# Which of the crystals of four elements has the wanted mean nearest-neighbour distance

The question was which of these 11 crystals of four elements has a mean nearest-neighbour distance of 2.0650 Å, give or take 0.0300 Å. I ran the candidates one by one with rev-vdW-DF2 in CP2K 2026.2.

These are the known mean atomic masses of the candidates:

| candidate | structure | mean atomic mass (u) |
|---|---|---|
| GaB5As3P3 | P3m1 | 36.79 |
| Ba2ScNbO6 | Fm-3m | 50.85 |
| NbPtTe2Se2 | Pm | 116.85 |
| ZrHf2Te2Se4 | C2/m | 113.25 |
| CaScH2N | P-6m2 | 20.21 |
| TaWSe2S2 | P3m1 | 97.81 |
| ReWMo2S8 | Pmm2 | 68.20 |
| Cs2PdI2Br4 | I4/mmm | 105.07 |
| W2SiGeO8 | Pmmm | 49.70 |
| TaMoTe3S | P3m1 | 115.29 |
| ScGeBiTe4 | R3m | 119.57 |

Earlier results help here. For crystals of four elements, those with a higher mean atomic mass mostly show a larger mean nearest-neighbour distance. So the mean atomic mass guides the search.

1. ReWMo2S8 came first, with a result of 2.4074 Å.
2. The value was too high, so the next candidate needed a lower mean atomic mass. GaB5As3P3 has 36.79 u. Its result was 2.0509 Å.

That matches 2.0650 Å within the tolerance. This is the one. It took two runs.